The biaxial strain in the (001) plane at which the band gap of TaNbSb2O10 (Pm) reaches 1.44 eV, within 0.04 eV, was determined from TPSS calculations performed with VASP 6.6.1. Prior to these calculations, all structures were relaxed at the PBEsol level. Only the settings -2.4, -1.2, 0, +1.2 and +2.4 % could be sampled in the calculations.

The search was started at 0 %, where 1.04 eV was found. A second run at -1.2 % was made to determine the direction, since the first value was too low. It yielded 1.27 eV.

The target is reached at about -2.1 % according to a straight line through the last two results. At -2.4 %, the closest available setting, 1.46 eV was found. This result agrees with the target within the tolerance, so that no further runs were required.